## Finding the strain along [100] under uniaxial stress that gives Ba2CaNb3O9 (Cmmm) a wanted transverse strain

We want the transverse strain of Ba2CaNb3O9 (Cmmm) to come to 0.65 %, within 0.07 %, by changing the strain along [100] under uniaxial stress. Calculations with PET-OMAD-S in UPET show when it does. The choice is limited to -2, -1, +1 and +2 %, the only settings at which runs can be made.

The first run, at +1 %, gives -0.31 %. The current value is too low. Since a crystal that is stretched in one direction usually shrinks across it, we choose -2 %, and the result is 0.67 %. That is close enough to 0.65 %, so we stop.